The aim of this series is to determine at which strain along [11-20] under uniaxial stress the density of La (hcp) reaches 6.26 g/cm³, within 0.01 g/cm³. Calculations with r2SCAN+D3(BJ) in VASP are used to answer this. Only the settings -2.4, -1.2, 0, +1.2 and +2.4 % are open to calculation in the present work.

The initial run was made at 0 % and produced 6.30 g/cm³.

The value obtained so far is too high. Since stretching a crystal usually lowers its density, the next run was made at +2.4 %, which gives 6.22 g/cm³.

On a straight-line estimate through the last two results, the target lies at about +1.2 %. The next run was therefore made at +1.2 %, the nearest possible setting, and gave 6.26 g/cm³.

This value agrees with the target of 6.26 g/cm³ within the tolerance, and the search ends here.